We look for an effective electron mass of 0.808 mₑ, to within 0.020 mₑ, among 8 crystals that contain arsenic, calculating the candidates one by one with PBE+D3(BJ) in GPAW 26.7.0. For each candidate, the band gap is available from previous calculations and is listed below.

\begin{tabular}{lr}
\hline
candidate & band gap (eV) \\
\hline
BaMg2As2 (P-3m1) & 1.041 \\
ZrAsBr (P3m1) & 1.331 \\
Al2Ga2AsP3 (Pm) & 1.296 \\
Si3As2O9 (P6\_3/m) & 4.840 \\
AlB2Sb2As (P3m1) & 0.624 \\
SbAsS3 (Pmn2\_1) & 1.012 \\
Al2BAs2P (Imm2) & 0.506 \\
SbAsS2I2 (P2\_1/m) & 0.934 \\
\hline
\end{tabular}

Among crystals that contain arsenic, a larger band gap has mostly gone together with a larger effective electron mass in earlier results. This helps us decide which candidate to try.

1. AlB2Sb2As goes first, with an effective electron mass of 0.335 mₑ.
2. That is too low, so next comes a crystal with a larger band gap: ZrAsBr, whose band gap is 1.331 eV. It gives 0.812 mₑ.

With this result inside the tolerance, the search has found its crystal after two runs.